**Finding the strain along [110] under uniaxial stress that gives Ca3PbO (Pm-3m) a chosen mean nearest-neighbour distance**

At which strain along [110] under uniaxial stress does the mean nearest-neighbour distance of Ca3PbO (Pm-3m) come to 2.6020 Å, within 0.0006 Å? The following runs with PBEsol in VASP settle this. The available settings are -1, 0, +1 and +2 %. Calculations at any other setting cannot be requested.

A first run at 0 % yields 2.6009 Å. The next run uses +1 %. It was chosen because the value so far is too low and because stretching a crystal usually moves its atoms apart. The result is 2.6024 Å. That is close enough to 2.6020 Å to fall within the tolerance, and the search stops after two runs.